One at a time, 8 crystals with the wurtzite structure are calculated with rVV10 in Quantum ESPRESSO until one reaches a minimum direct gap of 1.2 eV, within 0.1 eV.

Earlier calculations give the volume per atom of each candidate:

```
candidate  volume per atom (Å³)
GeTe                      35.78
AlAs                      23.92
CdSe                      29.64
GaN                       11.93
ZnSe                      23.85
BN                         6.06
GaP                       20.99
SiC                       10.71
```

Among crystals with the wurtzite structure, earlier results link a larger volume per atom to a smaller minimum direct gap in most cases. The search uses this.

1. First calculated is SiC: 4.1 eV.
2. This is too high, so the next candidate has a larger volume per atom: GaP, at 20.99 Å³. It gives 1.2 eV.

This is the crystal the search was looking for.